## Finding the biaxial strain in the (001) plane that gives Al2O3 (C2/m) a target volume per atom

We want to find the biaxial strain in the (001) plane at which Al2O3 (C2/m) has a volume per atom of 9.363 Å³, to within 0.030 Å³, using PBE in VASP. Because runs can only be done at -2, -1, 0, +1 and +2 %, the question has to be settled at one of these settings.

A first run at 0 % comes out at 9.650 Å³. Our current value is too high. Physics points the way here: stretching a crystal usually gives it more volume. Following that, we moved to -1 % and obtained 9.508 Å³. From a straight line through the previous two points, the target should lie at roughly -2.0 %. Running at the nearest setting, -2 %, gives 9.372 Å³. This meets the tolerance, and the search is finished.